This study identifies, by calculation, the pressure required for the band gap of Mg5ZnO6 (Cmmm) to equal 3.038 eV within 0.020 eV. All runs use WC as implemented in FLEUR. Structural relaxation was carried out beforehand at the PBEsol level. Runs are available exclusively at 0, 4, 8 and 12 GPa, and no intermediate settings were examined.

A first run is performed at 0 GPa and gives 2.783 eV. The starting setting lay at the end of the available range and produced a value that was too low. Only settings on one side are thus admissible, and 8 GPa, tested next, gives 3.040 eV. The result agrees with 3.038 eV to within the tolerance, so the search ends here, after two runs in total.